# Search over pressure for a chosen mean nearest-neighbour distance of MgZnSi2N4 (Pc)

Using PBEsol in the unnamed plane-wave code, I search for the pressure that gives MgZnSi2N4 (Pc) a mean nearest-neighbour distance of 1.7739 Å, with a tolerance of 0.0020 Å. Only the following settings can be used for a run: 0, 5, 10 and 20 GPa.

My first run is at 0 GPa and gives 1.8203 Å. At this point the result was too high. It is known that pressure usually brings the atoms closer together, so the next run used 10 GPa and gave 1.7953 Å. From the last two runs, a linear estimate gives roughly 18.6 GPa. I use 20 GPa, as close as the settings allow, and get 1.7743 Å. The value is within the tolerance, which completes the search in three runs.